## Finding the biaxial strain in the (0001) plane that gives CdHgTeS (P3m1) the wanted density

The task here is to find the biaxial strain in the (0001) plane at which CdHgTeS (P3m1) has a density of 6.38 g/cm³, allowing 0.01 g/cm³ either way. The calculations use PET-OMat-S in UPET 0.3.1. The settings at which I am able to carry out runs are -2, -1, 0 and +1 %.

My first run is at −1 %. The result is 6.30 g/cm³. My result is too low at this point. Since stretching a crystal usually lowers its density, the next setting should be −2 %. It gives 6.38 g/cm³. With this I have reached 6.38 g/cm³ within the tolerance, after two runs in all.